## Screening carbon-doped crystals that contain germanium for a target maximum gap near the Fermi level

The target is a maximum gap near the Fermi level of 0.52 eV within 0.08 eV. Candidates are 11 carbon-doped crystals that contain germanium, calculated successively with r2SCAN in VASP.

Each candidate's change in volume per atom, taken from earlier calculations, is listed in the table.

```
candidate   crystal structure                     defect  change in volume (%)
Si5GeN8                    Pm  C-doped, cell of 28 atoms                 1.336
GeN2                     Pa-3  C-doped, cell of 24 atoms                 1.286
Si13Ge3                   R3m  C-doped, cell of 32 atoms                −3.779
Si5Ge3                     Pm  C-doped, cell of 32 atoms                −4.070
SiGe              zinc blende  C-doped, cell of 32 atoms                −3.168
SiGe5N8                    Pm  C-doped, cell of 28 atoms                 1.329
Zn4Si3GeN8                 P1  C-doped, cell of 32 atoms                 0.900
Mg2SiGeN4                  Pc  C-doped, cell of 32 atoms                 1.199
Ge3Sn3N8                  P-6  C-doped, cell of 28 atoms                 0.963
Si3Ge3N8                 Imm2  C-doped, cell of 28 atoms                 1.090
Si2GeN4                P2_1/m  C-doped, cell of 28 atoms                 1.365
```

For carbon-doped crystals that contain germanium, earlier results link a larger change in volume per atom mostly to a larger maximum gap near the Fermi level. This guides the selection.

The calculation begins with C-doped Si3Ge3N8 and yields 1.71 eV. This is too high, so a crystal with a smaller change in volume per atom follows: C-doped SiGe (−3.168 %), giving 0.53 eV. This is the crystal sought, found after two runs.